We have 11 films that contain nickel, and we want the one whose maximum atomic spin moment comes to 2.47 μB, give or take 0.10 μB. Each candidate gets its own PBEsol calculation in Quantum ESPRESSO. These calculations use structures that were relaxed with a different method, PBE.

From earlier calculations, we already know the density of states near the Fermi level of each candidate:

```
candidate,crystal structure,film,DOS within 0.2 eV of the Fermi level (states/eV per atom)
MnFeNi(110),–,"8 Å, Fe at the surface",1.10
LiMnNi(110),–,"8 Å, Li at the surface",0.71
FeNi3(111),Cu3Au type,8.2 Å,0.86
Fe2NiW2(001),–,"7 Å, W at the surface",1.51
NiPt(110),–,"8 Å, Pt at the surface",1.66
Fe3Ni5Ru2(101),–,"10 Å, Ru at the surface",1.09
Fe3Ni2(0001),–,"8 Å, Fe at the surface",1.40
Ni2Pd(111),–,"12 Å, Pd at the surface",1.52
Fe4Ni(001),–,"7 Å, Fe at the surface",1.34
NiPdPt2(110),Pmmm,8.9 Å,1.74
Ni2Cu3Pt(111),–,"13 Å, Pt at the surface",0.99
```

We can use a trend from earlier results: among films that contain nickel, when the density of states near the Fermi level goes up, the maximum atomic spin moment mostly goes down. So when the maximum atomic spin moment should be smaller, we pick a candidate whose density of states near the Fermi level is higher. The first candidate is Fe3Ni2(0001), which gives 3.03 μB. The result exceeds the target. The next choice, Ni2Pd(111), has a higher density of states near the Fermi level of 1.52 states/eV per atom and gives 0.79 μB. A straight line through the two latest results crosses the target at a density of states near the Fermi level of about 1.43 states/eV per atom. So we pick Fe2NiW2(001), with 1.51 states/eV per atom, and get 1.86 μB. Let's take stock after three runs. Going by the results so far and the rule we used to steer the search, the crystal we want should have a density of states near the Fermi level between 1.40 states/eV per atom and 1.51 states/eV per atom. None of the candidates we haven't tried yet falls in that window, so the search ends here without a match. The closest we got was Fe3Ni2(0001), at 3.03 μB.